We seek the biaxial strain in the (110) plane at which PbSe (rock salt) attains a mean nearest-neighbour distance of 2.9496 Å to within 0.0070 Å, determining it through LDA calculations in CP2K 2026.2. Only the settings -2.4, -1.2, 0, +1.2 and +2.4 % are accessible to the calculations, which restricts the comparison to these points.

At 0 %, the initial calculation yields 3.0016 Å. The result so far was too high, and since stretching a crystal usually moves its atoms apart, the next run used −2.4 %, which gave 2.9293 Å.

A straight line through the last two runs reaches the target at about −1.7 %, and the nearest available setting, −1.2 %, gives 2.9654 Å. The target of 2.9496 Å falls between the results for −2.4 % and −1.2 %, two neighbouring settings, and since neither is within the tolerance, the search concluded without a match. The closest result is that of −1.2 %, at 2.9654 Å, while a straight line between the two points meets the target at about −1.7 %.